# Al8Si3C3 (Cm): reaching a target density by varying the biaxial strain in the (001) plane

For Al8Si3C3 (Cm), the task is to find the biaxial strain in the (001) plane at which the density comes to 2.531 g/cm³, give or take 0.007 g/cm³. The runs were done with PET-OMat-S in UPET. One thing to be aware of is that the setting cannot be varied freely. Runs are possible at -2, -1, 0, +1 and +2 % and at no other values.

At 0 %, the starting point, the result is 2.501 g/cm³. The current result is too low, and stretching a crystal usually lowers its density. Putting those two together, the next setting to try was -1 %. It gave 2.535 g/cm³. Since this is within the tolerance, the search is finished, with two runs in total.